It is asked at which thickness of a film with (110) faces the mean nearest-neighbour distance of AgGaS2 (I-42d) reaches 2.312 Å, within 0.002 Å. The question is answered by calculations with PBE in CP2K. The settings open to calculation are restricted to 4.1, 6.1, 8.2 and 10.2 Å.

The search is begun at 10.2 Å, where 2.336 Å is obtained. The first run was made at the outermost setting available, and the value it gave lies above the target. Only settings on one side therefore remain, and the next run is made at 8.2 Å, which gives 2.326 Å.

A further step in the same direction is needed, and the run at 6.1 Å gives 2.312 Å. Since this falls within the tolerance, the search is complete, three runs having been made.